Which biaxial strain in the (100) plane brings CaZrNi4Ge4 (C2/m) to the wanted in-plane stress

At which biaxial strain in the (100) plane does CaZrNi4Ge4 (C2/m) reach an in-plane stress of 0.7 GPa, within 0.1 GPa? I worked this out with PBEsol calculations in GPAW. Only -1, -0.5, +0.5 and +1 % are available as settings for these runs.

Starting at -0.5 %, the calculation gave -0.7 GPa. With the current value too low, and given that more stretching needs more tensile stress, the sensible next step was +0.5 %. It produced 0.7 GPa. That was close enough, so the search ended after two runs.